# Screening crystals of two elements for a prescribed density

A crystal with a density of 3.1 g/cm³, within 0.3 g/cm³, is sought among 10 crystals of two elements. One candidate at a time is calculated with PBE+D3(BJ) in VASP 6.6.1. The mean atomic mass is available for all candidates and appears in the following table.

```
candidate     structure  mean atomic mass (u)
Rb2S       antifluorite                 67.67
ZrCl        zinc blende                 63.34
TaSe2         CdI2 type                112.96
AuO2             rutile                 76.32
BP                 R-3m                 20.89
Sb2Te            P4/nmm                123.71
SnSe2         CdI2 type                 92.22
CdCl2             P-3m1                 61.10
Cd2Au            I4/mcm                140.60
RuSe2              Pnnm                 86.34
```

Earlier results for crystals of two elements show that those with a higher mean atomic mass mostly have a higher density. This guides the choice among the candidates.

The first calculation, for CdCl2, gives 4.0 g/cm³. This result is too high, so the next candidate should have a lower mean atomic mass. It is BP, with a mean atomic mass of 20.89 u, and gives 3.0 g/cm³. This crystal meets the target within the tolerance. The search is complete.